For Ca (fcc), the question is which share of Ca replaced by La gives a lattice parameter a of 5.13 Å, with a tolerance of 0.02 Å. The runs use PBEsol in VASP 6.6.1. Calculations are available only at 0, 25, 75 and 100 %.

A first run at 25 % yields 5.40 Å. As the value exceeds the target and the direction is not yet known, the next run is at 75 %. It gives 5.20 Å. A straight line through the last two runs reaches the target at about 93 %. The nearest available setting is 100 %, which gives 5.13 Å. The result is within the tolerance, and with that the search is complete after three runs.

The table below lists all of these runs in the order in which they were made.

| share replaced (%) | a (Å) |
|---|---|
| 25 | 5.40 |
| 75 | 5.20 |
| 100 | 5.13 |